Among 10 crystals of space group I-4 that contain tellurium we look for a crystal whose transverse speed of sound is 1.55 km/s to within 0.02 km/s. Each candidate is calculated separately with PBEsol, using VASP. Earlier calculations have already determined the volume per atom of each candidate. These values are listed here.

| candidate | volume per atom (Å³) |
|---|---|
| GaInAg2Te4 | 31.393 |
| Al2HgTe4 | 31.677 |
| ZnIn2Te4 | 32.762 |
| MgCd2HgTe4 | 34.094 |
| Cd5Te4Se | 32.928 |
| Li2GaInTe4 | 30.884 |
| In2HgTe4 | 34.456 |
| HfSnTe4 | 36.034 |
| Tl2CdTe4 | 34.973 |
| Al2CdTe4 | 31.741 |

For crystals of space group I-4 that contain tellurium, earlier results suggest that a larger volume per atom usually comes with a lower transverse speed of sound, so the choice follows that trend.

The first candidate is Al2HgTe4. Its transverse speed of sound comes out as 1.74 km/s.

A candidate with a larger volume per atom should bring the value down. The next one is Cd5Te4Se, whose volume per atom is 32.928 Å³, and it gives 1.56 km/s.

With a result this close to 1.55 km/s, this crystal is the one looked for, and the search is complete.